This section finds the biaxial strain in the (001) plane at which the volume per atom of Sr2HfTiO6 (P4mm) comes to 13.16 Å³, within 0.04 Å³, using calculations with PBEsol in Quantum ESPRESSO 7.5. Calculations are available only at 0, +1.5, +3 and +4.5 %.

At +3 %, the first calculation gives 13.46 Å³. The value found up to this point is too high. Stretching a crystal usually gives it more volume, so the search moves to 0 %, where the result is 12.93 Å³. By a linear estimate from the last two runs, the target lies at about +1.3 %. The closest setting that can be used is +1.5 %, and it gives 13.18 Å³. Since the value is now within the tolerance, no further runs are needed. The search took three runs in all.